The question was at which biaxial strain in the (0001) plane the mean nearest-neighbour distance of ZnHgTeS (P3m1) reached 2.5638 Å, within 0.0008 Å. It was answered with PET-OMat-S calculations in UPET. Runs were available for -0.75, 0, +0.75 and +1.5 %, and only for these.

The search began at 0 %, which gave 2.5587 Å. The value so far was too low. Because stretching a crystal usually moves its atoms apart, the next run used +1.5 %, which gave 2.5683 Å. Taking a straight line through the previous two runs, the target lay at about +0.80 %. +0.75 % was the nearest setting available and gave 2.5641 Å. The result lay within the tolerance of the target, so no further runs were made.